The task is to find the strain along [0001] under uniaxial stress that gives W2MoSe2S4 (P3m1) a density of 7.73 g/cm³, to within 0.01 g/cm³. The runs use GFN1-xTB in tblite 0.8.0. Calculations are available only at the following settings: -2, -1, 0, +1 and +2 %.

The search begins at 0 %, with a result of 7.80 g/cm³.

So far the result is too high. It is known that stretching a crystal usually lowers its density. The search therefore continues with +1 % and obtains 7.73 g/cm³. The search is complete, since the result now meets the target of 7.73 g/cm³ within the tolerance. It used two runs.